We wanted to find the strain along [001] under uniaxial stress at which BaLaGaO4 (I4mm) had a transverse strain of -0.8 %, give or take 0.1 %. For that we ran PBE in Quantum ESPRESSO 7.5. Only the settings -3, -1.5, +1.5 and +3 % are admissible for the calculations.

The first run, at -3 %, gave 1.1 %. At this point the value was too high. We knew that a crystal that is stretched in one direction usually shrinks across it, so we moved to -1.5 %, which gave 0.5 %. Joining the last two results with a straight line pointed to about +1.8 % for the target. The run at +1.5 %, the nearest available setting, gave -0.4 %. A straight line through the last two runs reached the target at about +2.8 %. The nearest setting available was +3 %, and it gave -0.8 %. That was within the tolerance, so we stopped there.